Task: find the strain along [001] under uniaxial stress at which Ba2TiSnO6 (Amm2) has a uniaxial stress of -4.3 GPa ± 0.4 GPa, using r2SCAN in VASP. The available settings are -2, -1, +1 and +2 %, and no others.

Starting point: +1 %, giving 2.0 GPa. So far the result is too high, and more stretching needs more tensile stress. The search therefore moves to -2 % and obtains -4.5 GPa. The result is close enough to -4.3 GPa, and the search ends here. Exactly -4.3 GPa would require about -1.91 %, by interpolation between the runs.